The aim here is to find the strain along [100] under uniaxial stress at which the density of Ta2AsP (Imm2) reaches 11.708 g/cm³, within 0.008 g/cm³. The calculations use PET-MAD-S 1.6 in UPET 0.3.1. The settings available for the runs were 0, +0.75, +1.5 and +2.25 %, and no others.

At 0 %, the first calculation gives 11.764 g/cm³. The value so far is too high. Since stretching a crystal usually lowers its density, the next setting should lie on the side that corrects this, so we try +0.75 %, which gives 11.726 g/cm³. The direction was right, the step too small. At +2.25 %, further on, the result is 11.646 g/cm³. Since the results at +0.75 % and +2.25 % bracket the target, the next run is at +1.5 %, in between. The result is 11.686 g/cm³. Between the neighbouring settings +0.75 % and +1.5 %, the result passes from one side of 11.708 g/cm³ to the other, yet neither value is within the tolerance. We therefore keep +0.75 %, which gives 11.726 g/cm³. A straight line through the two results suggests that the target would be met at about +1.09 %.